At which share of S replaced by Br does the lattice parameter a of LiGaS2 (R3m) come to 3.882 Å, within 0.008 Å? This was determined from PBE+D4 calculations in CP2K 2026.2. It should be kept in mind that calculations are possible at 0, 7.14, 12.5 and 25 % and at no other settings.

A first calculation was made at 12.5 %, giving 3.941 Å. The value is above the target. Since a single run does not show which way to go, a second one was made at 25 %, giving 3.945 Å. As the last step moved away from the target, a run at 0 % on the opposite side was made. It yields 3.781 Å. The target lies between the results at 0 % and 12.5 %, so 7.14 % is tried next. It gives 3.881 Å. This falls within the tolerance, so the search is complete after four runs.